Among 11 crystals that contain carbon, one with a maximum zone-centre phonon frequency without LO shift of 957.1 cm⁻¹, within 20.0 cm⁻¹, was sought. Candidates were calculated one after another with MACE-MPA-0, using MACE 0.3.16.

Below, each candidate is listed with its mean nearest-neighbour distance, taken from earlier calculations.

| candidate | mean nearest-neighbour distance (Å) |
|---|---|
| CaPbC2O6 (R-3) | 1.537 |
| TiNbW2C4 (Pmm2) | 2.190 |
| Ti3GeC2 (P6_3/mmc) | 2.218 |
| Hf3TiC3N (R3m) | 2.252 |
| TiTa2VC4 (P2/m) | 2.164 |
| TiCr2WC2 (P4mm) | 1.973 |
| Si4SnPbC4 (Imm2) | 2.036 |
| GaIn2W2C (Amm2) | 2.498 |
| CdSiCO (P3m1) | 1.909 |
| Hf2Si3C5 (P3m1) | 1.966 |
| ZrHgCO (P3m1) | 2.070 |

Earlier results for crystals that contain carbon showed that those with a larger mean nearest-neighbour distance mostly had a lower maximum zone-centre phonon frequency without LO shift, and this guided the choice of candidates. The search began with GaIn2W2C, which gave 398.6 cm⁻¹. The value lay below the target, so TiCr2WC2, with a smaller mean nearest-neighbour distance (1.973 Å), followed. It gave 624.1 cm⁻¹. The result was too low, so a crystal with a smaller mean nearest-neighbour distance was taken next: CaPbC2O6, whose mean nearest-neighbour distance is 1.537 Å. It gave 1392.4 cm⁻¹. To bring the value down, Hf2Si3C5 was calculated next, its mean nearest-neighbour distance being 1.966 Å and thus larger. The result was 791.0 cm⁻¹. Taking a linear estimate through the two latest results, the target corresponded to a mean nearest-neighbour distance of about 1.848 Å. CdSiCO came nearest with 1.909 Å and gave 958.9 cm⁻¹. With this result the crystal sought was found, and no further candidates were calculated.